## Worked solution: matching the mean nearest-neighbour distance of SnSeS (P3m1) by choice of biaxial strain in the (0001) plane

I want the biaxial strain in the (0001) plane at which SnSeS (P3m1) has a mean nearest-neighbour distance of 2.6419 Å, to within 0.0010 Å. To find it, I run SevenNet-l3i5+D3(BJ) calculations in SevenNet. The settings available to me are 0, +1, +2 and +3 %, and nothing in between.

At +2 % I obtain 2.6594 Å. So far the value is too high. From physics, stretching a crystal usually moves its atoms apart. I therefore continue with +1 %, and the result is 2.6502 Å.

I draw a straight line through the last two results. It meets the target near +0.1 %, so I run at 0 %, the closest setting, and get 2.6413 Å. At 0 % I obtain 2.6413 Å, which is close enough to 2.6419 Å. The search took three runs.